Among 14 crystals that contain sulfur, we seek a crystal whose minimum direct gap equals 1.21 eV to within 0.09 eV. Candidates are calculated one after the other with WC, using Quantum ESPRESSO. The following table lists the candidates together with the mean atomic mass of each, already known.

| candidate | mean atomic mass (u) |
|---|---|
| Na2S (P6_3/mmc) | 26.0 |
| Al2S3 (R-3c) | 30.0 |
| Sc2S3 (C2/m) | 37.2 |
| CdZnS2 (Pmn2_1) | 60.5 |
| YAgTeS (Pmm2) | 89.1 |
| SnSO (P2_13) | 55.6 |
| ZrHfS4 (P-4m2) | 66.3 |
| LiHS (Pmc2_1) | 13.3 |
| LiZnInS2 (I-4m2) | 50.3 |
| MgPbSeS (P3m1) | 85.6 |
| PbS (rock salt) | 119.6 |
| ZrTiS4 (P-4m2) | 44.6 |
| MgZnHgS3 (P3m1) | 64.4 |
| Cd2TeS (P-4m2) | 96.1 |

Within crystals that contain sulfur, those with a higher mean atomic mass have in earlier results mostly shown a smaller minimum direct gap. The next candidate is chosen with this in mind.

The search begins with Na2S. Its minimum direct gap is 1.67 eV. This is too high, so a crystal with a higher mean atomic mass is taken next: Sc2S3, with a mean atomic mass of 37.2 u. It gives 1.20 eV. The crystal thus meets the target of 1.21 eV, and no further candidate is examined.